Looking for the pressure that puts the minimum direct gap of Sr2HfPbO6 (Fm-3m) at 4.245 eV to within 0.020 eV, using mBJ calculations in VASP. Structures come from an earlier relaxation with r2SCAN. The available settings are limited to 0, 1.5, 3 and 4.5 GPa, and the answer must be sought among these.

Run 1 at 0 GPa gives 3.969 eV.

First run was at the edge of the available settings, and the value fell short. That leaves only settings on one side to try. Running 3 GPa next: 4.204 eV.

The last step went the right way but not far enough, so we went on to 4.5 GPa. It gives 4.314 eV.

This search ends without a match. The target, 4.245 eV, lies between the results of the neighbouring settings 3 GPa and 4.5 GPa, and neither is close enough. 3 GPa comes nearest, giving 4.204 eV. A linear estimate puts 4.245 eV at roughly 3.6 GPa.